The aim is to find the pressure at which Ga2CuAgSe4 (I-4) has a minimum direct gap of 0.390 eV, within 0.010 eV. Each run is an RPBE calculation in GPAW. Before these calculations, all structures were relaxed with PBEsol. The choice of setting is restricted to 0, 1.5, 3 and 6 GPa.

Run 1, at 0 GPa: 0.235 eV.

Too low at the extreme setting, so the next run moves inward. At 1.5 GPa the result is 0.315 eV.

A linear estimate from the last two runs puts the target near 2.9 GPa. The next run is at 3 GPa, the closest setting available, and gives 0.391 eV.

This is within the tolerance, and the search ends after three runs.